## Tuning the mean nearest-neighbour distance of NbMoSe4 (single layer) by biaxial strain in its plane

For NbMoSe4 (single layer), the mean nearest-neighbour distance should reach 2.577 Å, give or take 0.001 Å. The setting varied is the biaxial strain in its plane, and each run uses PBE in CP2K. Runs are available only at the following settings: -1.6, -0.8, 0, +0.8 and +1.6 %.

The first run, at 0 %, gives 2.572 Å.

Going to +1.6 % is the natural next step, because the value is too low and stretching a crystal usually moves its atoms apart. The run at +1.6 % gives 2.581 Å.

Drawing a straight line through the last two results puts the target near +0.89 %. The closest setting on offer is +0.8 %, and it gives 2.576 Å.

That falls within the tolerance, which completes the search in three runs.

Here is the full list of runs, kept in the order in which they were made.

| strain (%) | mean nearest-neighbour distance (Å) |
|---|---|
| 0 | 2.572 |
| 1.6 | 2.581 |
| 0.8 | 2.576 |